Search over share of Se replaced by S for a chosen band gap of GeSe (single layer)

This search looks for the share of Se replaced by S at which the band gap of GeSe (single layer) hits 0.95 eV to within 0.02 eV, using PBEsol as implemented in VASP 6.6.1. Only 0, 25, 50, 75 and 100 % are available as settings for a run.

At 75 % the result is 1.13 eV. Too high, but one point says nothing about the direction. A second run at 100 % gives 1.24 eV. Fitting a straight line to the last two runs gives an estimate of about 34 %. We take 25 %, as close as we can get, and obtain 0.95 eV. The result lies within the tolerance, and we stop the search at this point.